The question here is at which biaxial strain in the (0001) plane the volume per atom of Co2PBr (P-6m2) reaches 14.891 Å³, within 0.010 Å³. I answer it with calculations using MACE-MPA-0 in MACE. The setup allows runs at -1.5, -1, -0.5 and 0 %, with no settings in between or beyond these.

The run at 0 % comes out at 15.165 Å³.

So far the result is too high. It is known that stretching a crystal usually gives it more volume. That points to -1 % as the next setting, and it gives 14.982 Å³.

From the last two runs, a linear estimate gives -1.50 %. The closest setting available is -1.5 %, and it gives 14.889 Å³.

With this result inside the tolerance, the search is complete after three runs.